Crystals of space group P-43m: selection of a crystal with a given bulk modulus

This search concerns 11 crystals of space group P-43m, of which one with a bulk modulus within 7.0 GPa of 56.2 GPa is to be found. Each candidate is evaluated separately in UPET 0.3.1 with PET-OMAD-S. The following values of mean nearest-neighbour distance were taken from earlier calculations on the candidates.

| candidate | mean nearest-neighbour distance (Å) |
|---|---|
| Al4P3N | 2.1207 |
| Cd3Cu3P4 | 2.4350 |
| CdHg3Te4 | 2.8192 |
| Zr3SnC4 | 2.1836 |
| SiC7 | 1.6248 |
| Ga4P3N | 2.1514 |
| In4P3N | 2.3443 |
| Zn3BeS4 | 2.1980 |
| Al3BN4 | 1.7352 |
| Cu4BrCl3 | 2.3053 |
| Li3GaPbTe4 | 2.7695 |

For crystals of space group P-43m, earlier results indicate that the bulk modulus is mostly lower where the mean nearest-neighbour distance is larger. The candidates are chosen on this basis.

Starting with Ga4P3N, a value of 95.2 GPa was obtained. As the last result is too high, Cu4BrCl3, with a larger mean nearest-neighbour distance (2.3053 Å), was calculated next and gave 60.7 GPa. This crystal reproduces 56.2 GPa within the tolerance and is therefore the one that was looked for.